## Selecting a crystal by minimum optical phonon frequency from crystals of space group Imm2

Of 13 crystals of space group Imm2, one is sought whose minimum optical phonon frequency comes to 63.18 cm⁻¹, within 1.00 cm⁻¹. Each candidate is calculated in turn with PBEsol in the unnamed code. The volume per atom of each candidate is known from earlier calculations and is listed below.

| candidate | volume per atom (Å³) |
|---|---|
| GaIn2Sb3 | 32.50 |
| In5AsP3N | 23.55 |
| Al3Sb2P | 25.91 |
| Ga5SbAs4 | 23.75 |
| Si5Ge4C | 18.50 |
| TaNbN2 | 10.65 |
| Ga2In3P5 | 23.15 |
| SiGeSnPbO8 | 10.78 |
| GaIn4As2P3 | 25.35 |
| LaSc3InN5 | 12.91 |
| Ga2InAs3 | 24.38 |
| MgHg2S3 | 24.33 |
| Al2Ga3Sb4As | 27.51 |

Among crystals of space group Imm2, a larger volume per atom has mostly gone with a lower minimum optical phonon frequency in earlier results, and the search uses this as a guide.

1. The search starts with LaSc3InN5, which gives 40.60 cm⁻¹.
2. To raise the result, a crystal with a smaller volume per atom is taken: TaNbN2 (10.65 Å³). Its result is 195.75 cm⁻¹.
3. By a linear estimate, the target lies at a volume per atom of about 12.58 Å³. The next candidate is SiGeSnPbO8, nearest at 10.78 Å³, with a result of 65.76 cm⁻¹.

The search ends without a match. From the results so far and the rule that guided the search, the wanted crystal should have a volume per atom between 10.78 Å³ and 12.91 Å³, yet no untried candidate falls in that range. The closest result was 65.76 cm⁻¹, for SiGeSnPbO8.